At which biaxial strain in the (0001) plane does the strain normal to the plane of Al2SbP (R3m) come to -0.70 %, within 0.07 %? Calculations with PBE in CP2K answer the question. For this question, the data set offers runs at -1.6, -0.8, +0.8 and +1.6 % and nowhere else.

The first run, at -0.8 %, gives 0.36 %. So far the result is too high. Because a crystal that is stretched in a plane usually gets thinner across it, the next run uses +0.8 % and obtains -0.37 %. The last two runs, joined by a straight line, point to about +1.52 %. The closest available setting, +1.6 %, gives -0.72 %. With this result inside the tolerance, the search is complete.